Objective: a band gap of 6.466 eV ± 0.003 eV for ZrHf3O8 (Amm2), reached by adjusting the strain along [001] under uniaxial stress. Method: HSE06@PBE, run in GPAW. Structures used here come from an earlier relaxation with r2SCAN. The available settings are limited to -2, -1, 0, +1 and +2 %, and no runs are possible in between.

A first run at 0 % gives a value of 6.431 eV.

This is too low, and the direction is not yet known. A second run at +2 % gives 6.467 eV.

That meets the target of 6.466 eV within the set tolerance, so no further runs are needed.

Exactly 6.466 eV would correspond to about +1.94 %, by interpolation between runs.